To find the pressure at which the lattice parameter a of ZnCd3Te3Se (R3m) is 4.431 Å, within 0.002 Å, I ran a series of calculations with r2SCAN in VASP. Runs are possible only at 0, 0.5, 1 and 1.5 GPa, so that is the set of settings to choose from.

To begin with I tried 0 GPa, which gave 4.480 Å. Since the value was too high and pressure usually shortens the lattice parameters, the sensible next step was 0.5 GPa. It gave 4.463 Å. The last two runs, joined by a straight line, point to about 1.44 GPa. I ran the nearest setting available, 1.5 GPa, which came out at 4.432 Å. Since this lies within the tolerance, the search was complete after three runs.